**The pressure that gives CsBr (CsCl type) a chosen density**

The task is to find a pressure for CsBr (CsCl type). At that pressure, the density should be 4.89 g/cm³, within 0.04 g/cm³. Calculations with SCAN in GPAW 26.7.0 answer this. The settings at which a calculation may be performed are restricted to 0, 1, 2, 3 and 4 GPa.

At 0 GPa, the first run yields 4.44 g/cm³.

So far the result was too low. It is known that pressure raises the density. That pointed to 2 GPa as the next setting. The run gave 4.87 g/cm³.

This result is within the tolerance. In total the search used two runs.